Candidates come from a set of 9 crystals with the Heusler structure, and PET-MAD-S 1.6 calculations in UPET give the maximum zone-centre phonon frequency without LO shift of each in turn until one reaches 217.7 cm⁻¹, within 10.0 cm⁻¹.

The table below collects the mean nearest-neighbour distance of the candidates from earlier calculations.

| candidate | mean nearest-neighbour distance (Å) |
|---|---|
| Li2CuAs | 2.5855 |
| TiTaNb2 | 2.8543 |
| Li2ZnAl | 2.6711 |
| Ag2AuSn | 2.9219 |
| LiHg2Bi | 3.1851 |
| Mg2AgSb | 3.0102 |
| LiCrRu2 | 2.5102 |
| AlRu2W | 2.6431 |
| Li2CuSb | 2.7342 |

Earlier results for crystals with the Heusler structure show that those with a larger mean nearest-neighbour distance mostly have a lower maximum zone-centre phonon frequency without LO shift. This guides the choice of the next candidate. The first candidate is Mg2AgSb, with a maximum zone-centre phonon frequency without LO shift of 195.3 cm⁻¹. Since the value is too low, the next choice is Ag2AuSn, with a smaller mean nearest-neighbour distance of 2.9219 Å. The calculation returns 123.0 cm⁻¹. For Ag2AuSn, the rule of thumb fails: the result moves away from the target. The mean nearest-neighbour distance is therefore only a rough guide, and we keep searching. Since the value is too low, the next choice is Li2CuSb, with a smaller mean nearest-neighbour distance of 2.7342 Å. The calculation returns 352.9 cm⁻¹. From a straight line through the two latest points, the target lies at a mean nearest-neighbour distance of about 2.8446 Å. Among the rest, TiTaNb2 with 2.8543 Å is closest. It returns 211.8 cm⁻¹. This meets the target of 217.7 cm⁻¹, and the search stops after four runs.